The task is to locate the biaxial strain in its plane for which the effective hole mass of Bi2S3 (single layer) equals 0.87 mₑ, with a tolerance of 0.01 mₑ. All runs use WC in PySCF 2.15.1. Structural relaxation preceded the calculations and was carried out with r2SCAN. Because the runs were restricted to -2, -1, 0, +1 and +2 %, intermediate settings are not considered here.

A first calculation is made at +1 % and gives 0.99 mₑ. Because the value exceeds the target and one run gives no direction, the next calculation is made at -1 %, with the result 0.89 mₑ. Since the last step did not go far enough, the setting is moved further in the same direction, to -2 %, where the result is 0.87 mₑ. That value is acceptable, and the search is complete.

A complete record of the runs, in the order they were made, is given below.

```
strain (%)	hole mass (mₑ)
1	0.99
-1	0.89
-2	0.87
```